## Finding the strain along [100] under uniaxial stress that gives W4TeS7 (Cm) a target effective electron mass

We look for the strain along [100] under uniaxial stress at which W4TeS7 (Cm) has an effective electron mass of 0.852 mₑ, within 0.005 mₑ, using GFN1-xTB calculations in tblite 0.8.0. Calculations are available only at the following settings: -1.6, -0.8, 0, +0.8 and +1.6 %.

The search begins at 0 %, with a result of 0.836 mₑ. The result falls short of the target. A second run at -1.6 %, needed to find the direction, yields 0.700 mₑ. Since the last step led away from the target, we turn to +0.8 % and obtain 0.849 mₑ. The search is complete, since the result now meets the target of 0.852 mₑ within the tolerance. It used three runs.